**Screening of crystals of space group C2/m for a target formation energy**

To identify a crystal with a formation energy of −0.60 eV/atom (tolerance 0.10 eV/atom) among 11 crystals of space group C2/m, MACE-MPA-0+D3(BJ) calculations were run in MACE for one candidate at a time. For all candidates, the mean atomic mass had been determined previously. The values are listed below.

| candidate | mean atomic mass (u) |
|---|---|
| LaLuO3 | 72 |
| Na2CO3 | 18 |
| YScO3 | 36 |
| SiGeSn | 73 |
| AlGaO3 | 29 |
| Bi2Sb2Te5S | 133 |
| LaYO3 | 55 |
| Ce3SnO8 | 56 |
| Bi4Te4SeS | 146 |
| In4Se3S | 91 |
| GaCuBr4 | 75 |

Candidates were selected using the trend found earlier for crystals of space group C2/m: a higher mean atomic mass mostly came with a higher formation energy.

The search began with AlGaO3, which gave −2.67 eV/atom.

The result was too low, so a crystal with a higher mean atomic mass was chosen next: GaCuBr4, with a mean atomic mass of 75 u. It gave −0.81 eV/atom.

The next candidate, In4Se3S, was chosen for its higher mean atomic mass of 91 u, because the previous value was too low. It gave −0.53 eV/atom.

This crystal met the requirement, and the search ended after three runs.